Matching a wanted effective electron mass within a set of crystals that contain lithium

The aim is to find, among 8 crystals that contain lithium, a crystal whose effective electron mass is 0.34 mₑ to within 0.02 mₑ. Candidates are calculated one after another using PBEsol in the unnamed plane-wave code.

The table below lists the minimum direct gap of each candidate, taken from previous calculations.

| candidate | structure | minimum direct gap (eV) |
|---|---|---|
| Li2PbF6 | P321 | 3.4 |
| Li2SiF6 | P321 | 8.3 |
| Li3AlGa2O6 | Cm | 1.2 |
| Li2SnF6 | P321 | 5.4 |
| LiScRhSb | F-43m | 1.3 |
| LiYRhSb | F-43m | 1.2 |
| Li2GeF6 | P321 | 6.3 |
| LiLuRhSb | F-43m | 1.0 |

In earlier results for crystals that contain lithium, the minimum direct gap and the effective electron mass mostly rise together, so that a larger minimum direct gap tends to accompany a larger effective electron mass. This informs the choice of candidate.

The search starts with Li2SnF6, and the result is 0.78 mₑ. The value lies above the target. Moving to a smaller minimum direct gap, the next choice is LiLuRhSb (minimum direct gap: 1.0 eV), with the result 0.35 mₑ. Since the value is sufficiently close to the target of 0.34 mₑ, this is the crystal that was being looked for. The search required two runs.